In this example we want to find the strain along [110] under uniaxial stress at which the uniaxial stress of Sc2AlGaN4 (I-4) comes to −2.0 GPa, within 0.4 GPa. We answer this with calculations using PBEsol in the unnamed code. Only -3, -1.5, +1.5 and +3 % are available as settings for the runs, and any answer must be chosen from among them.

At +1.5 %, the starting point of the search, the result is 1.7 GPa. Because the current value is too high, we need to push it the other way. Here a basic physical fact helps: more stretching needs more tensile stress. Following it, we choose −3 % and obtain −4.3 GPa.

A linear estimate from the last two runs points to roughly −1.3 %. The nearest setting we can use is −1.5 %, which gives −2.0 GPa. The result lies within the tolerance, which means the search is finished. Reaching −2.0 GPa took three runs.